Calculations with PET-OMat-S in UPET are used to find the share of Co replaced by Pd for which Co4N (Pm-3m) attains a density of 9.25 g/cm³, to within 0.09 g/cm³. The settings considered here are restricted to 0, 37.5, 50, 75 and 100 %.

At 50 %, a value of 9.46 g/cm³ is obtained. This value is too high, and a single run does not show in which direction to proceed, so a second run is made at 100 %. It gives 10.44 g/cm³.

A straight line through the last two runs reaches the target at about 39 %. The nearest available setting, 37.5 %, gives 9.23 g/cm³. This lies within the tolerance, and the search was concluded after three runs.